## Finding the strain along [100] under uniaxial stress that gives SiO2 (rutile) a chosen static permittivity

Question: at which strain along [100] under uniaxial stress does the static permittivity of SiO2 (rutile) reach 11.69, within 0.05? Calculations with PBE in Quantum ESPRESSO 7.5 answer it. The accessible settings are limited to -1.6, -0.8, 0, +0.8 and +1.6 %.

The first run, at 0 %, gives 11.92. This is too high, and one run does not show which way to go. A second run at -0.8 % gives 11.70. With 11.70, the setting -0.8 % meets the target of 11.69.